## Finding the share of Si replaced by Sb that gives TiSi (Pnma) a chosen density of states near the Fermi level

Here the task is to find the share of Si replaced by Sb that brings the density of states near the Fermi level of TiSi (Pnma) to 0.525 states/eV per atom, with a tolerance of 0.006 states/eV per atom. The runs are done with AM05 in VASP. I should add that the structures themselves were relaxed earlier with PBEsol, not with the method used for these values. Keep in mind that the only settings I am able to compute are 0, 6.25, 12.5 and 25 %.

Starting at 12.5 %, I find 0.457 states/eV per atom. That is too low, and a single run does not tell me which way to go, so I try 6.25 % next. This gives 0.421 states/eV per atom. A linear estimate based on the last two runs points to about 24.3 %. At 25 %, the nearest available setting, the result is 0.525 states/eV per atom. That is within the tolerance, so I stop here.

Here I summarise all of the runs above, keeping the order in which I made them.

```
share replaced (%)  DOS within 0.4 eV of the Fermi level (states/eV per atom)
12.5                                                                    0.457
6.25                                                                    0.421
25                                                                      0.525
```